## Worked example: choosing among crystals that contain nickel by mean nearest-neighbour distance

The task is to pick from 11 crystals that contain nickel the one whose mean nearest-neighbour distance comes within 0.010 Å of 2.309 Å. Calculations with PBE in CP2K 2026.2 are run for one candidate at a time.

The table below gives the mean atomic mass of each candidate, which is known in advance.

```
candidate,structure,mean atomic mass (u)
CoNiPt2Si8,R3m,61.0
NiGe,CsCl type,65.7
Ni2Si,antifluorite,48.5
NiSi3P4,I-42m,33.4
Cs2NiPd2Se4,Fmmm,94.8
Ti2TaNiPd2Ge3,Amm2,85.1
TaNiSi2,Pmn2_1,74.0
CoNiW2Si8,P2/m,59.2
TiNiSi2,P4/mmm,40.7
NiCu,R-3m,61.1
NiIr3Si4,R3,93.5
```

The search is guided by a trend seen in earlier results for crystals that contain nickel. In these, the ones with a higher mean atomic mass mostly have a larger mean nearest-neighbour distance as well.

The first candidate is CoNiW2Si8, and its mean nearest-neighbour distance comes out as 2.335 Å. We are above the target and therefore move to a lower mean atomic mass. For Ni2Si, at 48.5 u, we find 2.305 Å. With this result the search ends, since the crystal matches the target of 2.309 Å.